Calculations with PBEsol, performed in ABINIT 10.8.3, were used to establish at which share of Si replaced by Ge the lattice parameter c of Si3SnO8 (C2/m) came to 4.53 Å within a tolerance of 0.01 Å. Runs were possible only at the following settings: 0, 33.3, 66.7 and 100 %.

Starting at 0 %, the calculation gave a value of 4.36 Å. Because the opening run sat at an extreme of the range and its result fell short of the target, the search continued from the one side left open. Setting 33.3 % was tried next and yielded 4.42 Å. From a linear estimate based on the last two runs, the target was expected at about 94 %. The next run, at 100 %, gave 4.53 Å. This value satisfied the tolerance set for the target, and the search finished after three runs in total.